# Adjusting the maximum zone-centre vibration frequency of Cd4Se3S (P-43m) by varying the share of Se replaced by Te

This section shows how the share of Se replaced by Te needed for a maximum zone-centre vibration frequency of 242.76 cm⁻¹ in Cd4Se3S (P-43m) can be found by calculation. We accept a deviation of 0.80 cm⁻¹ and use PBEsol in VASP. Only the settings 0, 33.3, 66.7 and 100 % are available for the calculations.

The first run, at 33.3 %, gives 248.86 cm⁻¹.

This is too high. Since a single run does not tell us in which direction to go, we make a second run at 100 %, which gives 239.46 cm⁻¹.

The last two runs define a straight line, which crosses the target at approximately 77 %. At the nearest available setting, 66.7 %, we obtain 243.21 cm⁻¹.

The value agrees with the target of 242.76 cm⁻¹ within the tolerance, which concludes the search after three runs.